In this section I try to find which of 16 crystals that contain cobalt has a density of 6.820 g/cm³ to within 0.300 g/cm³, calculating the density of one candidate after another with PBE in Quantum ESPRESSO. Since the mean atomic mass is already available for every candidate, it is given in the following table.

```
candidate,mean atomic mass (u)
Co2IrMo (P4/mmm),101.5
Fe2Co2NiPd (P4/mmm),65.8
Zr4Co4Bi3Sb (P-43m),112.4
Co3Mo (Cu3Au type),68.2
Sc2FeCoO6 (R3),30.1
FeCo2SnB (P4/mmm),60.6
CoNiRh4S8 (F-43m),56.1
CoAg3 (P-6m2),95.6
ZrCo2Si6 (P-3m1),42.0
YCoGe5 (P4/mmm),73.0
Fe2Co3Ni5 (P4/mmm),58.2
FeCoNiPt (Pmmm),92.1
Sr2CoReO6 (I4/m),51.6
TiAl2CoNi2 (P3m1),46.4
Co2PdRuGe2 (P-6m2),78.4
CoNi3B2 (Fmm2),42.8
```

Earlier results for crystals that contain cobalt show that those with a higher mean atomic mass mostly also have a higher density, and this trend was used to guide the choice of candidates.

The first calculation was done for Co2IrMo, and the result is 13.290 g/cm³. Because the last result is too high, ZrCo2Si6 was taken next, as its mean atomic mass of 42.0 u is lower, and the calculation gives 4.733 g/cm³. A linear estimate from the last two results places the target near a mean atomic mass of 56.5 u. Among the candidates left, CoNiRh4S8 is closest at 56.1 u, and its result is 5.715 g/cm³. According to a straight line through the last two results, a mean atomic mass of about 72.0 u should meet the target. The closest of the remaining crystals is YCoGe5, with 73.0 u, which gives 6.704 g/cm³. As this falls within the allowed deviation from 6.820 g/cm³, this crystal is the one that was sought, and the search stopped here.